### Screening crystals of space group P1 that contain phosphorus for a target density

Among 10 crystals of space group P1 that contain phosphorus, I look for one whose density is 2.546 g/cm³ within 0.080 g/cm³. Each candidate gets its own PBE calculation in VASP. Below, each candidate is listed with its mean atomic mass, which I already have.

| candidate | mean atomic mass (u) |
|---|---|
| P4C | 27.2 |
| Al5Ga4In2BP12 | 42.7 |
| Ba2ZnP2 | 80.4 |
| GaP2 | 43.9 |
| Al3BP2 | 25.6 |
| Al2Ga3P5 | 41.8 |
| P2Te | 63.2 |
| In3P2 | 81.3 |
| Ga2InP3 | 57.9 |
| GaIn2P3 | 65.4 |

In earlier results for crystals of space group P1 that contain phosphorus, the density was mostly higher when the mean atomic mass was higher. This guides the search.

I start with Al5Ga4In2BP12, which gives 3.416 g/cm³. The result is above the target. Next is Al3BP2, with a lower mean atomic mass of 25.6 u, which gives 2.519 g/cm³. So the answer is Al3BP2, with 2.519 g/cm³, reached after two runs.